Which strain along [001] under uniaxial stress gives SiGe3 (C2/m) the wanted density

The question is at which strain along [001] under uniaxial stress the density of SiGe3 (C2/m) reaches 4.69 g/cm³, within 0.01 g/cm³. I answered it with LDA calculations in the unnamed plane-wave code. Runs are restricted to the following settings: 0, +1, +2 and +3 %.

The first run, at 0 %, gives 4.75 g/cm³.
So far the value is too high. The next setting follows from the fact that stretching a crystal usually lowers its density, which points to +1 %. Its result is 4.73 g/cm³.
The straight line through the two most recent points crosses the target at about +3.0 %. Running at +3 %, the nearest option, gives 4.67 g/cm³.
A straight line through the last two runs reaches the target at about +2.3 %. The nearest available setting is +2 %, which gives 4.70 g/cm³.
This is close enough to 4.69 g/cm³, and the search ends after four runs.